We search 8 films with (101) faces that contain oxygen for a work function of 2.2 eV, within 0.1 eV, calculating one candidate after another with PBE in VASP.

Earlier calculations give the mean nearest-neighbour distance of each candidate. The table below lists them.

| candidate | crystal structure | film | mean nearest-neighbour distance (Å) |
|---|---|---|---|
| CuO(101) | P4_2/mmc | 10.3 Å | 1.9008 |
| Nd2SbO2(101) | I4/mmm | 3.8 Å | 2.4206 |
| Cu4SeO3(101) | – | 10 Å, Se at the surface | 1.9824 |
| Ce2BiO2(101) | I4/mmm | 7.7 Å | 2.4591 |
| Ce2TeO2(101) | I4/mmm | 3.9 Å | 2.3965 |
| Cu4SO3(101) | – | 10 Å, S at the surface | 1.9647 |
| LaCuSbO(101) | P4/nmm | 7.6 Å | 2.3850 |
| Li4WO4(101) | I4/m | 11.7 Å | 1.9141 |

We can use what is known for films with (101) faces that contain oxygen. In earlier results, those with a larger mean nearest-neighbour distance mostly had a smaller work function, so that is how we pick. First up is Nd2SbO2(101), which gives 3.5 eV. That is too high, so the next pick has a larger mean nearest-neighbour distance: Ce2BiO2(101), at 2.4591 Å. It gives 2.3 eV. So this crystal is the one we were looking for.